**Al5InN6 (P31m): setting the strain normal to the plane by adjusting the biaxial strain in the (0001) plane**

The question was at which biaxial strain in the (0001) plane the strain normal to the plane of Al5InN6 (P31m) reaches 1.631 %, to within 0.200 %. I've tried to answer it with PBE calculations in the unnamed code. We can run at -3, -1.5, +1.5 and +3 %, but not at anything in between or beyond those.

The first run, at +3 %, gave -1.760 %. Because a crystal that is stretched in a plane usually gets thinner across it, a value that is too low tells you which side of the range to search. I therefore went to -1.5 % and got 0.811 %. A linear estimate from the last two points puts the target at roughly -2.9 %, so the next run was at -3 %, the closest available setting, giving 1.599 %. That falls within the tolerance, so no further runs were needed.